The goal is a density of 6.75 g/cm³ for MgAgSb (half-Heusler), within 0.03 g/cm³. The setting varied is the pressure. Calculations use PET-OMAD-S in UPET. Runs are possible only at the following settings: 0, 1.5, 3 and 6 GPa.

The search starts at 0 GPa. The result is 6.23 g/cm³. The current value is too low. It is known that pressure raises the density. The search therefore moves to 3 GPa, which gives 6.51 g/cm³. The last two results define a straight line. This line meets the target at about 5.6 GPa. The next run uses the nearest setting, 6 GPa, and gives 6.75 g/cm³. The result is close enough to the target. The search finishes after three runs.

The table below lists all runs described above, in the order in which they were made.

| pressure (GPa) | density (g/cm³) |
|---|---|
| 0 | 6.23 |
| 3 | 6.51 |
| 6 | 6.75 |